Determination of the strain along [110] under uniaxial stress at which AlRu (CsCl type) attains a target transverse strain

It was to be determined at which strain along [110] under uniaxial stress the transverse strain of AlRu (CsCl type) comes to -0.426 % within 0.040 %. Calculations were performed with the unnamed code at the r2SCAN level. For this search, computations are limited to the settings -1.6, -0.8, +0.8 and +1.6 %.

The first run, at -1.6 %, gave 0.435 %. So far the result is too high. It is known that a crystal that is stretched in one direction usually shrinks across it. Accordingly, +0.8 % is chosen as the next setting, and -0.206 % is obtained. According to a straight line through the last two runs, the target lies at about +1.62 %. The closest setting available, +1.6 %, gave -0.406 %. This lies within the tolerance, and the search is ended.